For CoCuSn2 (P-3m1), the biaxial strain in the (11-20) plane giving a Fermi velocity of 5.45 ×10⁵ m/s within 0.01 ×10⁵ m/s is located by calculations with WC in FLEUR MaX-R8.1. All structures were relaxed with r2SCAN before these calculations. Calculations are available only at the following settings: -1.5, -1, -0.5 and 0 %.

Starting at 0 %, the calculation returns 5.39 ×10⁵ m/s. The first run used the extreme setting at one end of the available range, and its value was already too low. Only settings on one side of it could therefore raise the value, and the next run used −1 %, which gave 5.45 ×10⁵ m/s. This meets the target within the tolerance. In total, two runs were needed.